This section searches 11 crystals that contain sulfur for a minimum direct gap of 1.5 eV ± 0.1 eV. Calculations use PBEsol+D3 in GPAW, one candidate at a time. Crystal structures were relaxed with HSE06+D3 before these calculations. Each candidate is listed with its known mean atomic mass.

\begin{tabular}{lrr}
\hline
candidate & structure & mean atomic mass (u) \\
\hline
GaS & R-3m & 50.9 \\
Bi2S2O & P4/nmm & 99.6 \\
CS2 & Cmce & 25.4 \\
CS2 & Pnma & 25.4 \\
Mg2In2Te2S3 & P-3m1 & 70.0 \\
H4CSN2 & Pmc2\_1 & 9.5 \\
Mg2Al2Te2S3 & P-3m1 & 50.4 \\
HgS & Pnma & 116.3 \\
CS2 & Pbcn & 25.4 \\
Mg2Ga2Te2S3 & P-3m1 & 59.9 \\
Ga8Se5S3 & P3m1 & 65.6 \\
\hline
\end{tabular}

Among crystals that contain sulfur, a higher mean atomic mass has mostly gone with a smaller minimum direct gap in earlier results, and the search uses this. First calculated: Mg2Al2Te2S3, with a minimum direct gap of 2.9 eV. The value is too high. Bi2S2O, whose mean atomic mass is higher at 99.6 u, is calculated next and gives 0.9 eV. Since the value is below the target, Mg2In2Te2S3 is chosen for its lower mean atomic mass (70.0 u). Result: 1.5 eV. The crystal sought has been found, after three runs.